### How the shear strain between [100] and [010] sets the minimum direct gap of CdZnS2 (Cm)

Using GPAW with RPBE, we search for the shear strain between [100] and [010] at which the minimum direct gap of CdZnS2 (Cm) comes to 1.680 eV within 0.004 eV. All calculations start from structures that had already been relaxed with PBEsol. Runs can be carried out at 0, +1.8, +3.6 and +5.4 % but not in between or beyond these settings.

At 0 %, the starting point, the result is 1.726 eV.

With the first run already at an end of the range and its value too high, there was just one direction left to go. Moving that way to +3.6 % gave 1.677 eV.

This is close enough to the target of 1.680 eV, within the tolerance, and the search ends after two runs.